Target: a lattice parameter c of 4.401 Å for HfVCu2O4 (P4/mmm), within 0.004 Å. The pressure is varied, and each run is calculated with SevenNet-l3i5 in SevenNet. Results can be obtained for 0, 4, 8 and 16 GPa, but not for intermediate or other settings.

A first run at 0 GPa gives 4.445 Å.

The current value is too high, and pressure usually shortens the lattice parameters. The search therefore moves to 8 GPa, which yields 4.400 Å.

This satisfies the target within tolerance, and the search ends.

Between the runs, the interpolated setting for exactly 4.401 Å is about 7.82 GPa.